### Biaxial strain in the (0001) plane as a handle on the density of InGaZnO4 (R3m)

The task is to find the biaxial strain in the (0001) plane that brings the density of InGaZnO4 (R3m) to 6.28 g/cm³, within 0.01 g/cm³, using PET-OMat-S+D3(BJ) in UPET. Before guessing, remember that the setting can only be -1.6, -0.8, 0, +0.8 and +1.6 %, because those are the runs we are able to do.

First we try 0 %, which gives 6.23 g/cm³. With the value too low, and given that stretching a crystal usually lowers its density, the next setting to try is -0.8 %. It gives 6.28 g/cm³. That is within the tolerance, so we stop.